Goal: pick, from 9 crystals that contain tantalum, a crystal with a density of states near the Fermi level of 0.565 states/eV per atom within 0.020 states/eV per atom. The density of states near the Fermi level comes from PBEsol runs in VASP 6.6.1, one candidate at a time.

We already know the mean nearest-neighbour distance of each candidate from earlier calculations, listed here.

```
candidate	structure	mean nearest-neighbour distance (Å)
TaNbCrN3	P3m1	2.115
TaNb3N4	Pmm2	2.191
TaWMoAs3	R3	2.556
TaCr3CN3	P3m1	2.039
TaNb2CN2	P-6m2	2.211
TaAg3	Cu3Au type	2.894
TaAg	P4/nmm	2.776
ScTaIn2As2	F222	2.791
TaW2MoP4	Amm2	2.456
```

For crystals that contain tantalum, earlier results link a larger mean nearest-neighbour distance to a higher density of states near the Fermi level in most cases, and the search follows this trend. First, TaNbCrN3 yields 0.396 states/eV per atom. The result falls short of the target. We move to a larger mean nearest-neighbour distance and take TaNb2CN2 (2.211 Å), which yields 0.399 states/eV per atom. That is too low, so the next candidate has a larger mean nearest-neighbour distance: TaW2MoP4, at 2.456 Å. It gives 0.381 states/eV per atom. TaW2MoP4 breaks the rule of thumb and moves the value away from the target. Other factors besides mean nearest-neighbour distance clearly matter, so the search proceeds. To raise the value, we pick a crystal with a larger mean nearest-neighbour distance, TaWMoAs3 at 2.556 Å. It gives 0.577 states/eV per atom. This crystal meets the target of 0.565 states/eV per atom, so the search ends after four runs.